A crystal with a band gap of 1.2 eV (tolerance 0.2 eV) is sought among 13 crystals of four elements. Each candidate is calculated in turn, using LAK in VASP. Relaxation of the structures had been done with LDA in advance. Known mean atomic masses of the candidates:

```
candidate,mean atomic mass (u)
V2ZnCdO7 (C2),35.6
HfTiMn2O6 (R3),43.2
Al3In3Sb5P (P3m1),88.8
Sr2HfPbO6 (Amm2),65.7
YTaSi2O8 (I-4m2),37.8
Hf2TiAlC4 (Pmmm),60.0
BaSr2Co3O6 (C2),48.8
MgZn2CdO4 (P4mm),41.4
ScVPb2O6 (Amm2),60.6
Si2GeSnC2 (P3m1),45.3
CaCdSi2O6 (C2/c),30.5
SrCaZr2O6 (P4/mmm),40.6
CoNiSiSn (P4mm),66.1
```

Earlier results for crystals of four elements show that those with a higher mean atomic mass mostly have a smaller band gap. This trend, which holds for crystals of four elements, was used to guide the choice.

The search begins with Si2GeSnC2, which gives 0.0 eV. The value falls short of the target. A lower mean atomic mass is chosen, that of V2ZnCdO7 (35.6 u), giving 2.8 eV. By the linear estimate, the mean atomic mass should be about 41.1 u. Nearest among the remaining crystals: MgZn2CdO4, 41.4 u, giving 1.2 eV. This crystal is the one sought, and the search ends here.